Selection of a crystal by longitudinal speed of sound from crystals that contain copper

Calculations with PET-OMAD-S in UPET are made for one candidate at a time, to find which of 15 crystals that contain copper has a longitudinal speed of sound of 3.121 km/s within 0.070 km/s. Known values of the mean atomic mass are given for all candidates in the following table.

```
candidate	mean atomic mass (u)
ZnCuAgSiSe4 (I-4)	73
InCuTeS (R3m)	85
Sr2CuO3 (Immm)	48
Cu2AgAu (P4/mmm)	108
Cu3PSe4 (P-43m)	67
AlCuAg (C2/m)	66
Cu6AuPt (Fm-3m)	97
CuInS2 (P-4m2)	61
LiCu2AgTe2 (P-3m1)	83
CuBSe2 (P3m1)	58
Al4CuIr (Pmmn)	61
InCuAg2 (P3m1)	99
Cu3SbTe4 (P-43m)	103
Cu2NCl (C2)	44
Cu2AgSn (Pmn2_1)	88
```

For crystals that contain copper, a higher mean atomic mass has mostly been found together with a lower longitudinal speed of sound. The next candidate is chosen on this basis. InCuTeS is calculated first and yields 3.716 km/s. This is too high, so a crystal with a higher mean atomic mass is taken next: Cu3SbTe4, with 103 u. It gives 3.074 km/s. This crystal is therefore the one sought, and the search is ended.